Which of 12 crystals that contain hafnium has a Young's modulus of 228.5 GPa, to within 10.0 GPa? To answer this, the Young's modulus is calculated for individual candidates in turn, using PET-OMAD-S in UPET. For each candidate, the formation energy is already known from previous calculations and is listed below.

| candidate | formation energy (eV/atom) |
|---|---|
| ZrHfTi2Si4Ge4 (C222) | -0.56 |
| HfMoCN (P-3m1) | -0.60 |
| Hf4TaC5 (R-3m) | -0.98 |
| HfOs (CsCl type) | -0.65 |
| HfZnCu2S4 (I-4) | -0.81 |
| Hf2TaNbSi4 (Pmmm) | -0.43 |
| HfV2Si6 (C222) | -0.54 |
| ZrHf2TiN4 (Cm) | -1.94 |
| HfRuSi (Pnma) | -0.94 |
| Hf2NbWGe8 (Pmmm) | -0.30 |
| HfAgSn (P-62m) | -0.18 |
| Hf3NbN4 (Cmmm) | -1.76 |

Within crystals that contain hafnium, earlier results show a lower Young's modulus for most of those with a higher formation energy. This serves as a guide in choosing among the candidates.

The search begins with Hf4TaC5. Its Young's modulus is calculated as 414.8 GPa. To lower the result, the next crystal has a higher formation energy: Hf2NbWGe8, at -0.30 eV/atom. Its calculation gives 213.0 GPa. The linear estimate based on the last two results corresponds to a formation energy of approximately -0.35 eV/atom. The next candidate is therefore Hf2TaNbSi4, with -0.43 eV/atom, which gives 140.6 GPa. The value for Hf2TaNbSi4 departs from the target in the direction opposite to that expected. Factors other than the formation energy are therefore involved. The search is continued. With the result too low, a candidate with a lower formation energy is selected, namely HfZnCu2S4 at -0.81 eV/atom. It yields 54.4 GPa. The calculation for HfZnCu2S4 runs against the rule of thumb, moving the result away from the target. Other influences besides the formation energy must be present. The search continues. To raise the result, the next crystal has a lower formation energy: HfRuSi, at -0.94 eV/atom. Its calculation gives 228.3 GPa. This crystal meets the target of 228.5 GPa within the tolerance and is the one sought.